Suppose we need the minimum direct gap of HfO2 (rutile) to be 3.98 eV, within 0.01 eV. We find the biaxial strain in the (001) plane that achieves this by calculating with LDA in Quantum ESPRESSO at one setting after another. Only a fixed set of settings is available for the runs, namely -0.8, 0, +0.8 and +1.6 %.

At 0 %, the starting point, the calculation yields 3.96 eV. This is too low, and a single run does not tell us which way to go. So we make a second run, at +1.6 %, which gives 3.84 eV.

The change went in the wrong direction, so the next run is at -0.8 %, on the opposite side, giving 4.02 eV. Here the search stops without success. Settings -0.8 % and 0 % sit next to each other, and their results fall on either side of 3.98 eV, but neither is close enough. The nearer one is 0 %, which gave 3.96 eV. Drawing a straight line between the two results puts the target at roughly -0.27 %.